Our goal was a minimum direct gap of 0.34 eV, within 0.01 eV, for Si10GeSn5 (P2). The question was which biaxial strain in the (100) plane gave this, and we found out by calculation with mBJ in VASP 6.6.1. The structures used here came from an earlier relaxation with r2SCAN. We could only run calculations at -1, 0, +1 and +2 %, so we limited the search to these settings.

At 0 %, the first calculation gave 0.48 eV. The value was above the target, but a single run did not show the direction to move in. We tried -1 % next and got 0.52 eV. The value moved in the wrong direction, so the next run was on the other side, at +1 %. It gave 0.42 eV. Using a linear estimate from the last two runs, we expected the target at about +2.6 %. The run at +2 %, the nearest available setting, gave 0.33 eV. That was close enough, and the search ended here.

Here are all of the runs from this walkthrough, listed in the order they were made.

| strain (%) | minimum direct gap (eV) |
|---|---|
| 0 | 0.48 |
| -1 | 0.52 |
| 1 | 0.42 |
| 2 | 0.33 |